## Data on Sr2NiTeO6 (I4/m): uniaxial stress versus strain along [001] under uniaxial stress

Calculations with MACE-MPA-0 in MACE were used to determine at which strain along [001] under uniaxial stress the uniaxial stress of Sr2NiTeO6 (I4/m) comes to 1.44 GPa, within 0.10 GPa. Runs are available at -1, -0.5, +0.5 and +1 % and at no other settings, which means the setting in question can only be one of these.

At −0.5 %, the first value obtained is −0.72 GPa. It is known that more stretching needs more tensile stress. With the current value too low, this pointed the search toward +1 %, and the run there gave 1.43 GPa. The result is within the tolerance of the target, which concludes the search.